# Entropy at 298 K across crystals that contain tin: locating a wanted value

Among 10 crystals that contain tin, we want one with an entropy at 298 K of 27.2 J/(K·mol of atoms), give or take 1.0 J/(K·mol of atoms). The calculations use PET-OMAD-S in UPET and treat one candidate per run. For each candidate, the mean nearest-neighbour distance is already available from earlier calculations. The values are as follows.

```
candidate	structure	mean nearest-neighbour distance (Å)
Ba2SnO4	I4/mmm	2.225
Si3Sn	P-4m2	2.430
PtSn	NiAs type	2.730
PtSnO4	P2/m	2.005
SnPb3	Cu3Au type	3.453
SiSn3O8	Immm	1.903
LuRu2Sn	Heusler	2.796
Rb2HgSnTe4	I-42m	3.022
SnS2	Fd-3m	2.573
Ag3Sn	Cu3Au type	2.951
```

To choose the next candidate, the workflow relies on earlier results for crystals that contain tin: in these, a larger mean nearest-neighbour distance mostly comes with a higher entropy at 298 K. For the first candidate, PtSnO4, the calculation gives 18.3 J/(K·mol of atoms). The result is below the target. We move to a crystal with a larger mean nearest-neighbour distance, Ba2SnO4 at 2.225 Å, and obtain 28.0 J/(K·mol of atoms). This crystal therefore meets the target of 27.2 J/(K·mol of atoms), and the search is complete after two runs.